The biaxial strain in the (0001) plane at which MoSe2 (P6_3/mmc) reaches the wanted band gap

For MoSe2 (P6_3/mmc), we want a band gap of 0.818 eV (within 0.004 eV) and ask which biaxial strain in the (0001) plane gives it. Calculations with r2SCAN in GPAW were used to find out. All crystal structures come from an earlier relaxation with PBE+D3(BJ). The runs were limited to -1.5, -0.75, 0, +0.75 and +1.5 %, so no other settings were available to us.

We started at 0 % and got 0.838 eV. This is too high, and one run cannot tell us which way to go, so we tried +1.5 % next. It gives 0.799 eV. Following a straight line through the two latest points, the target should be at roughly +0.77 %. At +0.75 %, the closest setting available, we get 0.818 eV. We stopped here, since this result is within the tolerance. In total the search took three runs.

All of the runs described so far are summarised in the table below, in the order in which they were made.

| strain (%) | band gap (eV) |
|---|---|
| 0 | 0.838 |
| 1.5 | 0.799 |
| 0.75 | 0.818 |